A search for a set work function across sheets that contain titanium

The task is to find which of 11 sheets that contain titanium has a work function of 5.545 eV, within 0.030 eV. We calculate the work function one candidate at a time with PBE in Quantum ESPRESSO.

Earlier calculations supply the mean nearest-neighbour distance for every candidate. The table collects these values.

| candidate | mean nearest-neighbour distance (Å) |
|---|---|
| ZrTiSe4 | 2.606 |
| TiWSe2S2 | 2.462 |
| HfTiTe2Se2 | 2.670 |
| TiMoTe4 | 2.760 |
| Ti2WSn2Se10 | 2.577 |
| ZrTiTe2Se2 | 2.683 |
| Ti2ReSn2Se10 | 2.579 |
| TiSeS | 2.468 |
| TiSe2 | 2.564 |
| TiSnSe4 | 2.613 |
| TiMoTe3Se | 2.659 |

For sheets that contain titanium, earlier results link a larger mean nearest-neighbour distance to a smaller work function in most cases, and the search follows this trend. The first calculation, for ZrTiTe2Se2, returns a work function of 5.028 eV. The result falls short of the target. We move to a smaller mean nearest-neighbour distance and take TiSe2 (2.564 Å), which yields 5.342 eV. The linear estimate from the last two results points to a mean nearest-neighbour distance near 2.487 Å. We take TiSeS (2.468 Å), the nearest of those left, and get 5.525 eV. That result matches the target within the tolerance, and this crystal is the one the search looks for.